The problem is to find the biaxial strain in the (001) plane at which the band gap of HfZnCu2S4 (I-42m) reaches 1.57 eV, within 0.01 eV. Calculations with PBEsol+U in VASP 6.6.1 are used to answer it. The admissible settings for a run are -0.8, 0, +0.8 and +1.6 %. No other values can be treated.

At −0.8 %, the initial run gives 1.59 eV.
The first run was made at the extreme setting, and the value obtained is too high. Only settings on one side remain, so +0.8 % is taken next. It gives 1.54 eV.
A linear estimate from the last two results places the target near −0.16 %. We therefore run at 0 %, the nearest setting available, and obtain 1.57 eV.
This lies within the tolerance of the target, and the search ends here after three runs.